# A target formation energy among crystals of four elements

We have 12 crystals of four elements and want the one whose formation energy is −2.0175 eV/atom, give or take 0.1000 eV/atom. Using LDA in the unnamed code, we compute the formation energy candidate by candidate. For reference, these are the volumes per atom of the candidates from earlier calculations.

| candidate | volume per atom (Å³) |
|---|---|
| ZrVSiN (R3m) | 12.90 |
| MgZn3Hg2Se6 (P31m) | 24.12 |
| TiTa2VO8 (Cm) | 12.33 |
| ZrSiGe2O8 (C2/m) | 9.50 |
| YNbCd2O6 (Fm-3m) | 13.57 |
| AlGaBiAs (R3m) | 26.45 |
| TiSnSO2 (Pmm2) | 14.74 |
| Cs2TiBrCl5 (I4mm) | 27.28 |
| Zn8Te2Se3S3 (P3m1) | 21.70 |
| GeSnSeS3 (C2/m) | 21.32 |
| RbVFeO6 (Imma) | 12.26 |
| MgZnAl4O8 (F-43m) | 9.19 |

The choice is guided by earlier results for crystals of four elements, in which those with a larger volume per atom mostly have a higher formation energy. We begin with AlGaBiAs, which gives −0.0658 eV/atom. The value is too high. Going to a smaller volume per atom, the next candidate is TiSnSO2 at 14.74 Å³, giving −1.9475 eV/atom. So this is the crystal we wanted, and the search ends here.